Calculations with LDA (GPAW) are used to find the biaxial strain in the (0001) plane that brings the volume per atom of ZnO (wurtzite) to 11.100 Å³, within 0.020 Å³. Calculations are available only at the following settings: -2.25, -1.5, -0.75 and 0 %.

Starting at 0 %, the calculation returns 11.224 Å³.
The result so far is too high. Given that stretching a crystal usually gives it more volume, −0.75 % is chosen next and yields 11.139 Å³.
The change was in the right direction but insufficient. Continuing to −1.5 % gives 11.052 Å³.
Neither −1.5 % nor −0.75 %, two neighbouring settings whose results enclose the target of 11.100 Å³, comes within the tolerance. −0.75 % is closest, with 11.139 Å³. By linear interpolation, the target would be reached at about −1.09 %.